**Determination of the strain along [110] under uniaxial stress at which SrMnBi2 (I4/mmm) attains a specified density**

For SrMnBi2 (I4/mmm), runs with PBEsol in VASP 6.6.1 were used to locate the strain along [110] under uniaxial stress that gives a density of 8.181 g/cm³ ± 0.004 g/cm³. The search is restricted to the computed settings, namely 0, +0.75, +1.5 and +2.25 %.

The first run, at 0 %, gives 8.209 g/cm³. As stretching a crystal usually lowers its density, and the value obtained so far was too high, the search continued with +0.75 %. The result was 8.180 g/cm³. The result is close enough to 8.181 g/cm³, so no further runs are needed. The search took two runs. For reference, interpolation between the runs gives about +0.724 % for exactly 8.181 g/cm³.